Our question: at what share of Cd replaced by Hg does the formation energy of Zn2Cd3Te5 (Imm2) reach −0.481 eV/atom, within 0.009 eV/atom? We answer it with MACE-MPA-0 calculations in MACE. The available settings are 0, 33.3, 66.7 and 100 %. No values in between can be computed here.

We start at 66.7 %. The result is −0.362 eV/atom. Too high. We need a second point to see which way the value moves. At 100 % it is −0.301 eV/atom. Draw a straight line through the last two runs. It reaches the target at about 2 %. The nearest available setting is 0 %. It gives −0.485 eV/atom. This is close enough to the target of −0.481 eV/atom. We stop here.